# Adjusting the strain along [001] under uniaxial stress until HfC (rock salt) has the required volume per atom

I looked for the strain along [001] under uniaxial stress at which the volume per atom of HfC (rock salt) hits 12.41 Å³ (tolerance 0.02 Å³), using PBE in GPAW. Runs are only available at -3, -2, -1 and 0 %.

I started at 0 % and got 12.62 Å³.
So far the result is too high. Because stretching a crystal usually gives it more volume, the setting moves to −1 %, which gives 12.54 Å³.
Drawing a straight line through the last two results gives about −2.6 %. At −3 %, the closest setting, the result is 12.38 Å³.
The target lies between the results at −3 % and −1 %, so next is −2 %: 12.46 Å³.
So the search ends without a match. Between neighbouring settings −3 % and −2 % the result passes 12.41 Å³, but neither is close enough. Best is −3 %, giving 12.38 Å³. Interpolating linearly, 12.41 Å³ would be reached at about −2.6 %.